Among 13 crystals of three elements, we seek one whose minimum direct gap is 5.83 eV within 0.20 eV, calculating candidates one by one with HSE06 in the unnamed code. The geometries used here are those obtained from an earlier relaxation with r2SCAN. The candidates, together with their mean atomic mass, already known, are set out below.

| candidate | structure | mean atomic mass (u) |
|---|---|---|
| Ba2Nb2O7 | C2/m | 52.0 |
| LiInS2 | I-42d | 46.5 |
| LaNbO4 | P-4m2 | 49.3 |
| ZnCd5Te6 | P3m1 | 116.1 |
| Lu2SnTe | I-42d | 149.1 |
| KTaO3 | cubic perovskite | 53.6 |
| SrCuAs | P6_3/mmc | 75.4 |
| Cd2TeSe | I-42d | 107.8 |
| AgTcO4 | I4_1/a | 44.8 |
| TiZnF6 | R-3 | 28.4 |
| ScTlS2 | P6_3/mmc | 78.4 |
| Sr6SnO8 | Fm-3m | 51.5 |
| In2Ge3O6 | I4/mmm | 49.4 |

The choice is guided by earlier results for crystals of three elements, in which the minimum direct gap is mostly smaller where the mean atomic mass is higher. For Lu2SnTe, the first crystal calculated, the minimum direct gap is 0.81 eV. The next candidate, Ba2Nb2O7, has a lower mean atomic mass, namely 52.0 u, since the last result was too low. Its value is 5.83 eV. As the value lies within the tolerance of the target, this crystal is the one sought, found after two runs.